The aim is to find the strain along [001] under uniaxial stress for which HfTi2VO8 (Pmmm) has a volume per atom of 10.60 Å³, to within 0.02 Å³. Calculations with PBEsol, carried out in VASP 6.6.1, serve this purpose. Only the settings -3, -2, -1 and 0 % are accessible to calculation.

The search begins at 0 %, where the result is 10.72 Å³. The result so far is too high. The relation that stretching a crystal usually gives it more volume determines the side on which the search continues, and the calculation at -1 % yields 10.65 Å³. A straight line through the last two runs reaches the target at about -1.7 %. The nearest available setting is -2 %, which gives 10.57 Å³. Between the neighbouring settings -2 % and -1 % the computed value passes through the target of 10.60 Å³, but neither calculation comes within the tolerance. The best available result is that of -2 %, at 10.57 Å³, while a linear estimate between the two places the target near -1.6 %.

The runs described above are listed in the following table in the order in which they were carried out.

| strain (%) | volume per atom (Å³) |
|---|---|
| 0 | 10.72 |
| -1 | 10.65 |
| -2 | 10.57 |